## Finding the biaxial strain in the (11-20) plane at which LaCrGe3 (P6_3/mmc) reaches a target volume per atom

At which biaxial strain in the (11-20) plane does LaCrGe3 (P6_3/mmc) attain a volume per atom of 19.2 Å³ within 0.1 Å³? I address this question with PBE in GPAW. I could only run calculations at -1.5, 0, +1.5 and +3 %, so the answer is restricted to these settings.

I begin at +3 %, where I find 20.1 Å³. At this point my result was too high. It is known that stretching a crystal usually gives it more volume, so the next setting I chose was +1.5 %, and it yielded 19.7 Å³. The last two runs, joined by a straight line, put the target at roughly −0.4 %. At 0 %, the nearest available setting, I find 19.2 Å³. This matches the target of 19.2 Å³ within the tolerance, so I stopped the search after three runs.

The runs are summarized below in the order in which they were made.

| strain (%) | volume per atom (Å³) |
|---|---|
| 3 | 20.1 |
| 1.5 | 19.7 |
| 0 | 19.2 |